### Matching a wanted maximum zone-centre phonon frequency without LO shift among crystals that contain ruthenium

This search runs through 10 crystals that contain ruthenium, one PBEsol calculation in VASP at a time, until a maximum zone-centre phonon frequency without LO shift of 172.06 cm⁻¹, within 6.00 cm⁻¹, turns up. Earlier work has calculated the mean nearest-neighbour distance for all candidates. The table lists them.

| candidate | structure | mean nearest-neighbour distance (Å) |
|---|---|---|
| PtRu5 | P-6m2 | 2.6147 |
| MnRu2Ge | Heusler | 2.5672 |
| NbRuBi | half-Heusler | 2.6989 |
| TaRu2W | Pmmm | 2.7195 |
| TiAlRuW | F-43m | 2.6780 |
| Ti2CuRu | P4/mmm | 2.6305 |
| CeRu2Si2 | I4/mmm | 2.5301 |
| CoNiRu | P3m1 | 2.4821 |
| IrRu | P-3m1 | 2.6277 |
| YRuBi | half-Heusler | 2.8468 |

Earlier results for crystals that contain ruthenium show that those with a larger mean nearest-neighbour distance mostly have a lower maximum zone-centre phonon frequency without LO shift. This trend guides the choice of candidates. The first candidate is IrRu, and its maximum zone-centre phonon frequency without LO shift comes out at 269.33 cm⁻¹. Too high. We turn to TaRu2W, whose mean nearest-neighbour distance is larger at 2.7195 Å, and obtain 217.23 cm⁻¹. To bring the value down, we try YRuBi, with a mean nearest-neighbour distance of 2.8468 Å, which is larger. It returns 153.16 cm⁻¹. For a crystal that meets the target of 172.06 cm⁻¹, the results and the search rule call for a mean nearest-neighbour distance from 2.7195 Å to 2.8468 Å. That is where the search stops, because no untried candidate falls in the range. The closest value so far, 153.16 cm⁻¹, belongs to YRuBi.